**Candidates from crystals with the fluorite structure with a target lattice parameter a**

To find which of 13 crystals with the fluorite structure reaches a lattice parameter a of 6.038 Å within 0.080 Å, the lattice parameter a is calculated for one candidate after another with PBE in VASP.

Known values of mean atomic mass for the candidates:

| candidate | mean atomic mass (u) |
|---|---|
| WSe2 | 113.9 |
| ZrB2 | 37.6 |
| PtS2 | 86.4 |
| TiB2 | 23.2 |
| RbY2 | 87.8 |
| HfB2 | 66.7 |
| NaTe2 | 92.7 |
| AgC2 | 44.0 |
| SnO2 | 50.2 |
| TiTe2 | 101.0 |
| AgPd2 | 106.9 |
| BiP2 | 90.3 |
| GaP2 | 43.9 |

Earlier results for crystals with the fluorite structure show that those with a higher mean atomic mass mostly have a larger lattice parameter a. This guides the choice.

First calculated: BiP2, at 6.732 Å. Since the value is above the target, a candidate with a lower mean atomic mass follows: HfB2, at 66.7 u. Result: 5.437 Å. From the last two points, a linear estimate points to a mean atomic mass of roughly 77.7 u. PtS2, with 86.4 u, is the nearest candidate left. Its result is 5.968 Å. The target value 6.038 Å is met by this crystal, and the search stops.